### Target mean nearest-neighbour distance of MgGeN2 (R-3m) and the strain along [0001] under uniaxial stress that yields it

This section determines the strain along [0001] under uniaxial stress that gives MgGeN2 (R-3m) a mean nearest-neighbour distance of 2.0873 Å, within 0.0005 Å, from PBEsol calculations in GPAW. The available settings are limited to -0.8, 0, +0.8 and +1.6 %.

We start at 0 % and obtain 2.0801 Å. We know that stretching a crystal usually moves its atoms apart. As the present value is too low, the search continues with +0.8 % and obtains 2.0835 Å.

The last two runs define a straight line that meets the target at about +1.69 %. We therefore calculate at +1.6 %, the nearest option, which gives 2.0870 Å. This satisfies the tolerance, and the search concludes.